Which of 13 crystals of three elements has a longitudinal speed of sound of 5.1 km/s, within 0.1 km/s? We calculate the longitudinal speed of sound with rVV10 in the unnamed plane-wave code, one candidate at a time. We already have the mean atomic mass for each crystal, as follows.

```
candidate  structure  mean atomic mass (u)
YInP2         P4/mmm                 66.42
ZnPbS2        P6_3mc                 84.17
NiSbS3          C2/m                 55.33
Ga4BiSb3        I4mm                106.64
Na2ReCl6         R-3                 49.43
Ge7SnTe4          Cm                 94.79
Zn2HgS3           P1                 71.25
PdSeS         P2_1/c                 72.48
Y2InCu        P4/mmm                 89.04
HfPdTe4         P2/m                132.55
Sb4TeSe5          Cm                100.95
Zn5HgS6           P1                 59.99
TiInP2        P4/mmm                 56.16
```

For crystals of three elements, earlier results suggest that the longitudinal speed of sound is mostly lower where the mean atomic mass is higher. We use this as a guide.

Starting with Y2InCu, we obtain 4.2 km/s.

Since the result is below the target, the next candidate should have a lower mean atomic mass. We choose YInP2 (66.42 u), which gives 5.1 km/s.

This matches the target of 5.1 km/s within the tolerance, so this crystal is the one we were looking for, found after two runs.